Screening crystals of three elements for a target transverse speed of sound

To find a crystal among 10 crystals of three elements whose transverse speed of sound equals 4.226 km/s within 0.100 km/s, we calculated the transverse speed of sound candidate by candidate using PET-OMAD-S+D3(BJ) in UPET. For each candidate, the volume per atom obtained in earlier calculations is given in the table below.

```json
[
  {"candidate": "KTaO3 (cubic perovskite)", "volume per atom (Å³)": 12.462},
  {"candidate": "In2AsP (P3m1)", "volume per atom (Å³)": 25.986},
  {"candidate": "AlB3P4 (P-4m2)", "volume per atom (Å³)": 13.128},
  {"candidate": "Ge3Sn3N8 (P-6)", "volume per atom (Å³)": 13.686},
  {"candidate": "Al5As2P3 (R3m)", "volume per atom (Å³)": 20.844},
  {"candidate": "Al4SbAs3 (R3m)", "volume per atom (Å³)": 23.624},
  {"candidate": "AlIn3As4 (Pmm2)", "volume per atom (Å³)": 25.961},
  {"candidate": "AlGa4Sb5 (R3m)", "volume per atom (Å³)": 27.638},
  {"candidate": "In7Sb2As5 (R3m)", "volume per atom (Å³)": 29.010},
  {"candidate": "YAl4N5 (I4/m)", "volume per atom (Å³)": 9.501}
]
```

Earlier results for crystals of three elements link a larger volume per atom to a lower transverse speed of sound in most cases, and this tendency served as a guide in choosing among them.

For the first candidate, AlGa4Sb5, we obtain a transverse speed of sound of 2.195 km/s. The value falls short of the target, and we therefore selected Ge3Sn3N8, whose volume per atom of 13.686 Å³ is smaller. Its calculation gives 3.092 km/s. This is below the target, so we turned to a crystal with a smaller volume per atom, namely YAl4N5 (9.501 Å³), which gives 5.762 km/s. A straight line through the last two results puts the target at a volume per atom of about 11.909 Å³. Of those left, KTaO3 comes nearest (12.462 Å³), and it gives 4.176 km/s. This crystal is therefore the one sought, and the search ended after four runs.